**Matching a prescribed Young's modulus within a set of crystals that contain sulfur**

I want to find, among 11 crystals that contain sulfur, one with a Young's modulus of 67 GPa, within 1 GPa. I compute the candidates one after another with MACE-MPA-0+D3(BJ) in MACE. From earlier calculations I already have the formation energy for every candidate:

\begin{tabular}{lrr}
\hline
candidate & structure & formation energy (eV/atom) \\
\hline
Ga3InTe2SeS & Cm & -0.4206 \\
Zn3CdS4 & P-43m & -0.8096 \\
B2S3 & P3\_121 & -0.3634 \\
CaSn3Se3S & Pm-3m & -0.9146 \\
Ga4CdSb4S & R3m & -0.2117 \\
In8Se7S & Cm & -0.5141 \\
MoSeS & P-3m1 & -0.8294 \\
CaSn3S4 & Pm-3m & -0.9774 \\
CuAgS & Cmcm & -0.1051 \\
CdPbSeS & R3m & -0.5887 \\
HfSn2S6 & C2/m & -0.9088 \\
\hline
\end{tabular}

For crystals that contain sulfur, earlier results show the formation energy and the Young's modulus mostly moving in opposite directions: a higher formation energy, a lower Young's modulus. I choose the candidates with this in mind.

Run 1: Ga4CdSb4S, with a Young's modulus of 59 GPa. The last value is too low. I continue with B2S3, whose formation energy of -0.3634 eV/atom is lower, and get 48 GPa. For B2S3, the value went the wrong way, contrary to the rule of thumb, so the formation energy does not decide everything. I go on. Since the result falls short of the target, I choose CdPbSeS, with a lower formation energy of -0.5887 eV/atom. It yields 63 GPa. The value is below the target. I move to Zn3CdS4, whose formation energy is lower (-0.8096 eV/atom), and obtain 67 GPa. This is the crystal sought. The search is complete.